# AlP (zinc blende) and the strain along [110] under uniaxial stress needed for a target volume per atom

To find where the volume per atom of AlP (zinc blende) comes to 21.327 Å³, within 0.020 Å³, we vary the strain along [110] under uniaxial stress and calculate each setting with GFN1-xTB in tblite 0.8.0. Only the settings -4.5, -3, -1.5 and 0 % are available for calculation.

Starting at -4.5 %, we get 21.001 Å³. The current value is too low. It is known that stretching a crystal usually gives it more volume, so the search shifts to -1.5 % and finds 21.337 Å³. This one is within the tolerance, and the search finishes.